Finding the shear strain between [110] and [001] that gives BaCaTi2O6 (P4/mmm) a chosen mean nearest-neighbour distance

Which shear strain between [110] and [001] gives BaCaTi2O6 (P4/mmm) a mean nearest-neighbour distance of 2.099 Å, within 0.001 Å? This is found by calculation, with rigid-ion Morse in LAMMPS. The choice is restricted to 0, +2.25, +4.5 and +6.75 %.

At 0 %, the first calculation gives 2.106 Å. The first run used the setting at one end of the range, and its value was too high. Only settings on one side remain, so +4.5 % is next. It gives 2.099 Å. This is close enough, and the search ends.